# Selecting one of the films with (11-20) faces that contain tellurium by its minimum direct gap

r2SCAN+rVV10 calculations in the unnamed code are run on 10 films with (11-20) faces that contain tellurium, one at a time, until one shows a minimum direct gap of 0.948 eV within 0.050 eV. From earlier calculations, the candidates have the following mean nearest-neighbour distances:

```
candidate             crystal structure                     film  mean nearest-neighbour distance (Å)
Zn4TeSe2S(11-20)                   P3m1                   10.0 Å                                 2.38
ZnInAsTe(11-20)                     R3m                    8.6 Å                                 2.52
MgZn2Te3(11-20)                    P3m1                    8.9 Å                                 2.62
Pb5Te3Se2(11-20)                   R-3m                    8.9 Å                                 2.96
ZnTe(11-20)                      P6_422                   11.4 Å                                 2.61
BeCdTeSe(11-20)                    P3m1                   12.5 Å                                 2.36
Lu2Tl5Bi3Te10(11-20)                  –  11 Å, Lu at the surface                                 3.06
Sc2Tl5Bi3Te10(11-20)                  –  11 Å, Sc at the surface                                 3.02
CdPbTe2(11-20)                     R-3m                    9.0 Å                                 2.87
HgZnTe2(11-20)                      R3m                    6.8 Å                                 2.65
```

Among films with (11-20) faces that contain tellurium, a larger mean nearest-neighbour distance has mostly gone with a smaller minimum direct gap in earlier results, and the search uses this. The first candidate is HgZnTe2(11-20), with a minimum direct gap of 1.391 eV. The value is too high. Moving to a larger mean nearest-neighbour distance, we take CdPbTe2(11-20), whose mean nearest-neighbour distance is 2.87 Å, and obtain 1.275 eV. This is too high, so the next candidate has a larger mean nearest-neighbour distance: Lu2Tl5Bi3Te10(11-20), at 3.06 Å. It gives 0.906 eV. This crystal is the one that was looked for, so the search ends after three runs.